Among 9 crystals of space group C2/m, we look for one with a volume per atom of 30.2 Å³, within 0.6 Å³. Each candidate is calculated in turn with PBEsol in VASP 6.6.1. Below, the mean atomic mass is listed for each candidate. These values are already known.

| candidate | mean atomic mass (u) |
|---|---|
| Ti2WSi6 | 49.79 |
| Sr2ZrRuO6 | 46.35 |
| Zr3Nb2O10 | 41.30 |
| SnPb4Te3S2 | 139.44 |
| Li2FeSe3 | 51.11 |
| In2Ag2Au3Sn3 | 139.24 |
| Ta6MnCoC8 | 80.98 |
| MgPb | 115.75 |
| CaBAs | 41.94 |

Previous work on crystals of space group C2/m shows that their mean atomic masses and volumes per atom mostly increase together, which guides the selection. Starting with MgPb, we obtain a volume per atom of 25.4 Å³. This is too low, so a crystal with a higher mean atomic mass is next: SnPb4Te3S2, with 139.44 u. It gives 29.9 Å³. The search stops here, since this crystal meets the requirement. It took two runs.